We want to find the strain along [0001] under uniaxial stress at which Zn5CdS6 (R3m) has a band gap of 1.67 eV, give or take 0.01 eV. To find it, we run PBEsol calculations in SIESTA 5.4.2. The available settings are limited to -1, 0, +1 and +2 %.

The first run, at -1 %, gives 1.79 eV.

The value from the first run, made at one end of the range of settings, is too high. The remaining candidates all lie on one side of it. Taking 0 % next, we get 1.74 eV.

The last two runs, joined by a straight line, put the target at roughly +1.4 %. At +1 %, the closest setting to that, the result is 1.67 eV.

This lies within the tolerance around the target of 1.67 eV, and the search stops after three runs.

For reference, here are all of these runs again, in the order they were carried out.

| strain (%) | band gap (eV) |
|---|---|
| -1 | 1.79 |
| 0 | 1.74 |
| 1 | 1.67 |